**Search for the pressure that gives AuCl3 (P2_1/c) the wanted lattice parameter c**

The aim is to find the pressure at which AuCl3 (P2_1/c) has a lattice parameter c of 5.960 Å (within 0.030 Å), using r2SCAN+D3(BJ) calculations carried out with VASP. Runs are restricted to 0, 2, 4 and 8 GPa.

At 4 GPa, the initial value is 5.889 Å.

So far the result is too low, and pressure usually shortens the lattice parameters. The search therefore moves to 2 GPa, where the value is 6.019 Å. The settings 2 GPa and 4 GPa are neighbours among those available, and the target of 5.960 Å lies between their results. Neither result is within the tolerance, however. The closer of the two is 2 GPa, with 6.019 Å, and a straight line between the two results reaches 5.960 Å at about 2.9 GPa.